# Crystals that contain nitrogen: selection by bulk modulus

Among 14 crystals that contain nitrogen, one is sought whose bulk modulus equals 396 GPa within 10 GPa. Each candidate is calculated in turn with MACE-MPA-0 in MACE. For each candidate, the volume per atom has already been calculated. These values are given in the table that follows.

| candidate | structure | volume per atom (Å³) |
|---|---|---|
| AlGa3Sb2N2 | Cm | 19.07 |
| ZrTi2N3 | Immm | 10.55 |
| Sr3PN | Pm-3m | 26.19 |
| ZrIn2N3 | Immm | 13.22 |
| YSc2N3 | Immm | 12.70 |
| Sc3AlGa2N6 | C2/m | 10.72 |
| Hf2NbC2N | P3m1 | 11.91 |
| Sn3N4 | I-43d | 15.49 |
| GePN3 | Amm2 | 12.23 |
| TaMoN2 | Imm2 | 10.54 |
| TaNb3N4O4 | Cm | 14.06 |
| HfW5N6 | P-31m | 10.27 |
| Zr3CrN4 | R-3m | 11.29 |
| Ti2Ta4N3 | C2/m | 13.13 |

Among crystals that contain nitrogen, a larger volume per atom has mostly gone with a lower bulk modulus in earlier results, and the search makes use of this. Starting with GePN3, the search obtains a bulk modulus of 173 GPa. The value falls short of the target. The next choice is HfW5N6, which has a smaller volume per atom of 10.27 Å³, and the calculation gives 438 GPa. A straight line through the last two results places the target at a volume per atom of about 10.58 Å³. Of the remaining candidates, ZrTi2N3 comes nearest, with 10.55 Å³, and it gives 248 GPa. Because the last result is too low, the search moves to a crystal with a smaller volume per atom, namely TaMoN2 (10.54 Å³). The result is 393 GPa. Since this result is within the tolerance of the target value, the search among the candidates is complete.